Which of 8 crystals that contain caesium has a longitudinal speed of sound of 2.592 km/s, to within 0.070 km/s? The longitudinal speed of sound is calculated for one candidate at a time, with PBEsol in VASP.

For each candidate the mean nearest-neighbour distance is known from earlier work, and the values are shown below.

```
candidate                   mean nearest-neighbour distance (Å)
CsSbO3 (cubic perovskite)                                  2.24
CsSnBr3 (cubic perovskite)                                 3.11
Cs4Br3Cl (Im-3m)                                           3.64
CsMnH3 (cubic perovskite)                                  2.23
CsRb2I3 (P-3m1)                                            3.79
CsF (rock salt)                                            2.98
Cs2AgBiCl6 (Fm-3m)                                         2.87
CsPTeH2O3 (Cm)                                             1.60
```

Previous work on crystals that contain caesium shows that a larger mean nearest-neighbour distance mostly comes with a lower longitudinal speed of sound, which gives us a sensible order in which to try the candidates.

First, CsSbO3 is calculated, giving a longitudinal speed of sound of 5.961 km/s. The value lies above the target, and the next choice is therefore CsRb2I3, with a larger mean nearest-neighbour distance of 3.79 Å. Its result is 2.306 km/s. A straight line through the last two results puts the target at a mean nearest-neighbour distance of about 3.67 Å. Of the remaining candidates, Cs4Br3Cl comes nearest (3.64 Å), and it gives 2.558 km/s. This crystal meets the requirement, so no further candidates need to be checked.